Search over the share of Co replaced by Ir for a target density of states near the Fermi level in CoSn (P6/mmm)

Calculations with PBEsol (unnamed code) are used to find the share of Co replaced by Ir that brings the density of states near the Fermi level of CoSn (P6/mmm) to 0.98 states/eV per atom, within 0.03 states/eV per atom. Calculations are available only at the following settings: 0, 33.3, 66.7 and 100 %.

The first run, at 66.7 %, gives 0.65 states/eV per atom. Since the value is too low and its dependence on the setting is unknown, a second point at 0 % is calculated: 1.00 states/eV per atom. This lies within the tolerance, and the search ends.